The aim here is to find which of 10 crystals that contain boron has a density of states near the Fermi level of 0.37 states/eV per atom within 0.03 states/eV per atom, calculating the density of states near the Fermi level with revPBE in Quantum ESPRESSO 7.5 for one candidate at a time. Previous calculations supply the volume per atom for all candidates, listed in the table that follows.

```
candidate  structure  volume per atom (Å³)
Zr6SiSnB         P-6                  20.1
Ti6SiSnB         P-6                  16.1
Cr6SiSnB         P-6                  12.5
TaAlB4          Pmmm                   8.9
Hf6SiSnB         P-6                  19.4
NbAlB4          Pmmm                   8.9
VAlB4           Pmmm                   8.1
NbB2          P6/mmm                   9.3
HfB        rock salt                  14.3
Sc6SiSnB         P-6                  20.6
```

For crystals that contain boron, previous results indicate that the density of states near the Fermi level is mostly higher when the volume per atom is larger, and the search made use of this.

1. Starting with TaAlB4, the calculation yields 0.20 states/eV per atom.
2. The value is too low, which points to a crystal with a larger volume per atom, and Cr6SiSnB, whose volume per atom is 12.5 Å³, yields 0.97 states/eV per atom.
3. A linear estimate from the two latest results places the target near a volume per atom of 9.7 Å³, so NbB2, whose volume per atom of 9.3 Å³ is the closest among those remaining, is next. It gives 0.36 states/eV per atom.

This is the crystal that was sought, and the search ends here.